Searching films that contain gallium for a target surface energy

We search 10 films that contain gallium for a surface energy of 0.35 J/m² within 0.01 J/m², computing one candidate at a time with PBE in VASP 6.6.1. For each candidate we already know the mean nearest-neighbour distance from previous calculations, as the table shows.

| candidate | crystal structure | film | mean nearest-neighbour distance (Å) |
|---|---|---|---|
| GaIn2Te3(100) | Immm | 6.5 Å | 3.0185 |
| AlGa2In2P5(11-20) | R3m | 4.0 Å | 2.3708 |
| GaInBiAs(11-20) | R3m | 8.9 Å | 2.6022 |
| Ga4InSb2As3(010) | Imm2 | 4.3 Å | 2.5188 |
| Ga2SbAsP2(100) | Imm2 | 5.9 Å | 2.4888 |
| GaAlP2(11-20) | R3m | 3.9 Å | 2.3017 |
| AlGa2As2N(100) | I-4m2 | 7.6 Å | 2.2053 |
| AlGaO3(0001) | R-3 | 8.9 Å | 1.8734 |
| Ga5SbAs4(11-20) | R3m | 4.1 Å | 2.4562 |
| GaSb(110) | zinc blende | 17.6 Å | 2.6822 |

The choice follows a trend from earlier results for films that contain gallium. Where the mean nearest-neighbour distance is larger, the surface energy is mostly lower.

1. You start with Ga4InSb2As3(010), which gives 0.38 J/m².
2. The result lies above the target. You move to a larger mean nearest-neighbour distance and pick GaInBiAs(11-20) (2.6022 Å), which yields 0.34 J/m².

The value is close enough to 0.35 J/m², so this crystal is the answer.